Our question concerns ZrSi (Cmcm): what share of Zr replaced by Hf brings its lattice parameter a to 3.719 Å, give or take 0.003 Å? To find out, we run PET-OMat-S calculations in UPET. The calculations in this exercise can only be run at the following settings: 0, 12.5, 62.5, 87.5 and 100 %.

At 62.5 %, where we start, the calculation gives 3.737 Å.

That is above the target, but one point is not enough to know in which direction to move. A second run at 12.5 % gives 3.767 Å.

The linear estimate based on the last two runs is about 93 %. Since 87.5 % is the nearest setting we have, we run there and find 3.721 Å.

The result is within the accepted tolerance, so we can stop.

The runs discussed so far are summarised below, in the sequence in which they were performed.

\begin{tabular}{lr}
\hline
share replaced (\%) & a (Å) \\
\hline
62.5 & 3.737 \\
12.5 & 3.767 \\
87.5 & 3.721 \\
\hline
\end{tabular}